Determination of the strain along [110] under uniaxial stress yielding a specified maximum zone-centre phonon frequency without LO shift for FeCo (CsCl type)

A maximum zone-centre phonon frequency without LO shift of 296.37 cm⁻¹, within 0.50 cm⁻¹, was sought for FeCo (CsCl type) by varying the strain along [110] under uniaxial stress. All runs were performed with MEAM in LAMMPS 22 Jul 2025. Runs are restricted to the settings -3, -2, -1 and 0 %.

The first run, at -2 %, gave 294.05 cm⁻¹. As the value was too low and the direction of change was not yet known, a second run was made at 0 %. It gave 286.65 cm⁻¹. A linear estimate from the last two runs places the target near -2.6 %. The run was made at -3 %, the closest setting available, and gave 296.34 cm⁻¹. This lies within the tolerance, and the search was ended after three runs.